# Finding the biaxial strain in the (10-10) plane that gives AlGa2As3 (P3m1) a chosen band gap

Using HSE06 in VASP, we look for the biaxial strain in the (10-10) plane at which AlGa2As3 (P3m1) has a band gap of 1.381 eV, give or take 0.004 eV. We did not relax the structures with the same method: that step was done with PBE. Only the settings -2.4, -1.6, -0.8 and 0 % can be used for runs.

The search begins with a run at 0 %, which gives 1.340 eV. The first run used the setting at one end of the available range, and its result was too low. That leaves only the settings on one side, so the workflow moves on to -0.8 %, which gives 1.380 eV. With that, the target is reached within the tolerance and the workflow stops.